At what strain along [1-100] under uniaxial stress does the transverse strain of GaSe (P6_3/mmc) come to 0.16 %, within 0.03 %? This is answered by calculations with LDA, carried out in CP2K 2026.2. Within this data set, results can only be looked up at -1.5, -0.75, +0.75 and +1.5 %.

The first setting tried is +0.75 %, and the result is -0.18 %. The current value is too low, and a crystal that is stretched in one direction usually shrinks across it. The search therefore moves to -1.5 %, which gives 0.36 %. The last two runs define a straight line that meets the target at about -0.67 %. The nearest setting available is -0.75 %, where the calculation gives 0.18 %. Since this falls within the tolerance, the search is complete.

Below, the runs described in this section are gathered in one table, kept in the order in which they were made.

| strain (%) | transverse strain (%) |
|---|---|
| 0.75 | -0.18 |
| -1.5 | 0.36 |
| -0.75 | 0.18 |